Adjusting shear strain between [1-100] and [0001] to reach a chosen mean nearest-neighbour distance for LaZn2 (P6/mmm)

Aim: find the shear strain between [1-100] and [0001] at which LaZn2 (P6/mmm) has a mean nearest-neighbour distance of 2.849 Å, within 0.001 Å. The runs use r2SCAN in the unnamed plane-wave code. The set-up allows 0, +0.75, +1.5 and +2.25 % only, so any answer has to come from one of these.

At 0 % the calculation returns 2.853 Å. Value too high on the first run, at the limit of the range. With only one side left to try, +1.5 % is the obvious next step. It returns 2.845 Å. The last two runs, joined by a straight line, point to roughly +0.75 %. Running at +0.75 %, the nearest available, gives 2.849 Å. That is near enough to 2.849 Å. Search finished after three runs.

For the record, every run described above, oldest first:

| strain (%) | mean nearest-neighbour distance (Å) |
|---|---|
| 0 | 2.853 |
| 1.5 | 2.845 |
| 0.75 | 2.849 |